**Progress on finding the pressure that gives GeSnO4 (Cmmm) the wanted lattice parameter a**

Using PBEsol in GPAW 26.7.0, we searched for the pressure that brings the lattice parameter a of GeSnO4 (Cmmm) to 6.379 Å, with a tolerance of 0.004 Å. The calculations could only be carried out at 0, 2.5, 5 and 7.5 GPa, so the answer has to be read from these settings.

Our starting point was 0 GPa, where the calculation gave 6.456 Å. The value obtained so far was too high, and since pressure usually shortens the lattice parameters, the search moved to 2.5 GPa, which gave 6.428 Å.

The last two runs, joined by a straight line, point to about 6.9 GPa. At 7.5 GPa, the nearest setting we could use, the calculation gave 6.378 Å. Since this is within the tolerance, the search was complete.